Calculations with HSE06@PBE in GPAW are made one candidate at a time, to find which of 10 films with (10-10) faces that contain phosphorus has an ionisation energy of 5.68 eV, within 0.03 eV. These values rest on structures that had already been relaxed with a different method, PBE.

As a starting point, here is the band gap of each candidate from earlier calculations.

```
candidate             crystal structure                   film  band gap (eV)
BP(10-10)                      wurtzite                  8.3 Å           1.49
GaIn5P6(10-10)                     P31m                 18.7 Å           1.60
InP(10-10)                     wurtzite                  3.6 Å           2.33
In2AsP(10-10)                         –  8 Å, P at the surface           1.48
Al3Ga3Sb3As2P(10-10)               P31m                 12.5 Å           1.14
AlP(10-10)                     wurtzite                 13.5 Å           2.52
LiMgP(10-10)                      P-62m                  5.7 Å           1.04
Ga5InAs3P3(10-10)                  P31m                 12.0 Å           1.87
AlGa2In3As3P3(10-10)               P31m                 18.5 Å           1.28
GaP(10-10)                     wurtzite                 13.5 Å           2.11
```

Previous results offer a hint for films with (10-10) faces that contain phosphorus: where the band gap is larger, the ionisation energy is mostly higher too.

The first candidate is Al3Ga3Sb3As2P(10-10), and its ionisation energy comes out as 4.99 eV. To bring the value up, a crystal with a larger band gap is chosen: GaIn5P6(10-10), at 1.60 eV. It gives 5.51 eV. A linear estimate aims at a band gap of about 1.75 eV, and Ga5InAs3P3(10-10), at 1.87 eV, is the nearest candidate remaining. It gives 5.52 eV. Since the value is below the target, GaP(10-10) follows, its band gap of 2.11 eV being larger. It returns 5.67 eV. This is the crystal the search was looking for, found after four runs.